At which biaxial strain in its plane does the electron affinity of Sc2TeSe2 (single layer) come to 4.52 eV, within 0.01 eV? This is answered by r2SCAN calculations carried out in the unnamed plane-wave code. Only 0, +1.2, +2.4 and +3.6 % are supported as settings for new runs.

The first run, at +3.6 %, gives 4.48 eV. With the end of the range already tried and found too low, the remaining settings all lay on one side. Of these, +2.4 % was chosen next. It gave 4.52 eV. With this, 4.52 eV is matched within the tolerance after two runs, and the search is closed.